# The strain along [110] under uniaxial stress required for a chosen volume per atom in HgRu3C (Pm-3m)

We want the strain along [110] under uniaxial stress at which HgRu3C (Pm-3m) has a volume per atom of 13.80 Å³, to within 0.01 Å³. The runs use PBE in Quantum ESPRESSO 7.5. The available settings are -3, -2, -1 and 0 %. There are no runs at any other setting.

First run, at -2 %: 13.70 Å³. The value so far is too low. Since stretching a crystal usually gives it more volume, the next setting to try is -1 %, on the side that this points to. It gives 13.75 Å³. A straight line through the last two runs reaches the target at about 0.0 %. The nearest available setting is 0 %, which gives 13.80 Å³. That is within the tolerance, so the search stops here.